### Search over uniaxial strain along y for a set shortest interatomic distance in TiC (rock salt)

Target: a shortest interatomic distance of 2.087 Å for TiC (rock salt), within 0.006 Å. The setting varied is uniaxial strain along y, and each run uses PBE in the unnamed code. The choice of setting is confined to -5.97, -3.76, 0 and +1.39 %.

At 0 %, the first result is 2.166 Å. Current value: too high. As stretching a crystal usually moves its atoms apart, the search turns to -3.76 %, which returns 2.085 Å.

That meets the target of 2.087 Å within the tolerance, and the search stops after two runs. For exactly 2.087 Å, interpolation between the runs gives a setting of about -3.67 %.